Screening crystals of space group Pmmn for a given formation energy

The aim here is to find, among 9 crystals of space group Pmmn, one with a formation energy of -0.386 eV/atom to within 0.020 eV/atom. Each candidate is calculated in turn using PBE in VASP. For guidance, the table below gives the known mean atomic mass of every candidate.

| candidate | mean atomic mass (u) |
|---|---|
| Ta3Ga6Co2 | 98.1 |
| Rb2KCoPb4 | 137.2 |
| RhRu3 | 101.5 |
| Nd3Fe6Bi2Sb3 | 110.8 |
| Ho3Ga6Co2 | 93.7 |
| CsNi3Sn3 | 95.0 |
| SrTl3Ni3 | 125.3 |
| LaCrTl6Ni2 | 153.5 |
| Ni4SiGe | 55.9 |

Looking at earlier results for crystals of space group Pmmn, a higher mean atomic mass usually comes with a higher formation energy. The search makes use of this.

First up is RhRu3, which gives 0.006 eV/atom. Too high, so a lower mean atomic mass is called for. The next choice is Ni4SiGe, at 55.9 u, and it yields -0.389 eV/atom. So this crystal is the one sought, found in two runs.